Calculations with PBE+D3(BJ), run in GPAW, are used here to find the biaxial strain in the (001) plane that brings the mean nearest-neighbour distance of Ge2CO2 (I-4m2) to 1.8513 Å within 0.0004 Å. The calculations can only be run at a fixed set of settings: -0.5, 0, +0.5 and +1 %.

The search opens at 0 %, with a result of 1.8544 Å.

It is well established that stretching a crystal usually moves its atoms apart. Given that the current value is too high, -0.5 % is the natural next choice, and it yields 1.8515 Å.

That meets the target within the tolerance, so no further runs are needed.